The question is which of 10 crystals that contain arsenic has an effective electron mass of 0.270 mₑ, to within 0.020 mₑ. To answer it, we calculate the effective electron mass candidate by candidate, using SCAN in GPAW 26.7.0. Before we start, it helps to look at the band gap of each candidate. These values come from earlier calculations:

| candidate | structure | band gap (eV) |
|---|---|---|
| AlAs | zinc blende | 1.75 |
| TiCoAs | half-Heusler | 1.55 |
| LiZnAs | half-Heusler | 1.09 |
| Al2Ga2SbAs3 | P-4m2 | 1.05 |
| Cs2AgAsCl6 | Fm-3m | 1.42 |
| AlGa4As5 | I-4 | 1.13 |
| KAsCO | R3m | 3.17 |
| KSr2AsBr2 | P-6m2 | 0.90 |
| Al3AsP2 | P3m1 | 1.67 |
| Al2SbAs | P-4m2 | 1.02 |

Earlier results for crystals that contain arsenic show that those with a larger band gap mostly have a larger effective electron mass. We use this to guide our choice. The first candidate is AlAs, which gives 0.313 mₑ. Since the result is too high, the next candidate should have a smaller band gap. We take Al3AsP2 (1.67 eV) and get 0.323 mₑ. The value for Al3AsP2 went the wrong way, even though its band gap suggested otherwise. So the band gap is not all that counts, and we continue. We are above the target, which points to a smaller band gap. The next candidate is TiCoAs, with a band gap of 1.55 eV, and it gives 2.539 mₑ. TiCoAs moved us away from the target, which the rule of thumb did not predict. This shows that the band gap is only part of the story. We continue the search. Since the result is too high, the next candidate should have a smaller band gap. We take KSr2AsBr2 (0.90 eV) and get 0.280 mₑ. This crystal matches the target of 0.270 mₑ, so we are done after four runs.